### Selection from crystals that contain gallium on the basis of effective hole mass

We require a crystal, from 8 crystals that contain gallium, whose effective hole mass is 0.329 mₑ (tolerance 0.020 mₑ). Each candidate is calculated in turn with SIESTA 5.4.2 at the WC level. The crystal structures were relaxed beforehand with PBEsol.

Earlier calculations give the following values of band gap for the candidates.

```
candidate            band gap (eV)
GaAlN2 (P3m1)                 2.80
GaAlP2 (P3m1)                 1.40
Al2Ga3Sb3As2 (Imm2)           0.33
AlGaO3 (R3m)                  2.64
SrLaGaO4 (I4mm)               3.29
SrGa2As2 (P2_1/c)             1.01
GaIn3P4 (P-43m)               0.92
GaP (zinc blende)             1.51
```

Among crystals that contain gallium, a larger band gap has generally gone with a larger effective hole mass in earlier results, and the search is steered accordingly.

First candidate: GaAlN2, giving an effective hole mass of 0.656 mₑ. Since the value is too high, the search moves to a smaller band gap and takes AlGaO3 (2.64 eV), which yields 0.771 mₑ. AlGaO3 went the wrong way, against the expected trend. Evidently the band gap does not decide the matter alone. Since the value is too high, the search moves to a smaller band gap and takes GaAlP2 (1.40 eV), which yields 0.321 mₑ. This crystal fits the target, and the search stops here.